Search over strain along [11-20] under uniaxial stress for a given minimum direct gap of W2Se3S (P-6m2)

The question addressed here is at which strain along [11-20] under uniaxial stress the minimum direct gap of W2Se3S (P-6m2) comes to 1.10 eV, allowing a deviation of 0.01 eV. Calculations with PBE+D3(BJ), run in VASP 6.6.1, are used to answer it. Calculations in this data set can be run only at -3, -2, -1 and 0 %, and no intermediate settings are available.

Starting at 0 %, the value obtained is 1.05 eV. The search began at one end of the settings, where the result turned out too low. Only one direction was left open after that, and the following run, at −1 %, gave 1.10 eV. The run at −1 % gives 1.10 eV, which meets the target of 1.10 eV. In all, two runs were needed.